### Tuning the lattice parameter a of Ga2In3As2P3 (R3m) by pressure

We searched for the pressure that brings the lattice parameter a of Ga2In3As2P3 (R3m) to 4.032 Å within 0.004 Å, calculating each setting with PBEsol in the unnamed plane-wave code. Calculations are available only at 0, 1, 2, 3 and 4 GPa, so the answer is limited to these settings.

The first run, at 0 GPa, gives 4.092 Å. Given that pressure usually shortens the lattice parameters, a value that is too high points toward 1 GPa, and the run there gave 4.072 Å.

From a straight line through the two latest points, the target should lie at about 3.0 GPa. The closest setting, 3 GPa, gives 4.035 Å. The target, 4.032 Å, is thus reached within the tolerance after three runs, and the search ends.